## Finding the biaxial strain in the (001) plane that gives CoCu2Ag (C2/m) a chosen Fermi velocity

The task: find the biaxial strain in the (001) plane at which CoCu2Ag (C2/m) has a Fermi velocity of 2.615 ×10⁵ m/s, to within 0.010 ×10⁵ m/s. We compute with LDA in SIESTA. We take the crystal structures from an earlier relaxation with PBE. The set of possible settings consists of 0, +1, +2 and +3 % and nothing in between.

We begin with 0 %. The result is 2.763 ×10⁵ m/s.

We start at the end of the available settings, and the value comes out too high. The remaining settings all lie on one side, so we take +2 % next and find 2.611 ×10⁵ m/s.

The result meets the target 2.615 ×10⁵ m/s within the tolerance, and we stop here after two runs.

Interpolation between the runs puts exactly 2.615 ×10⁵ m/s at about +1.95 %.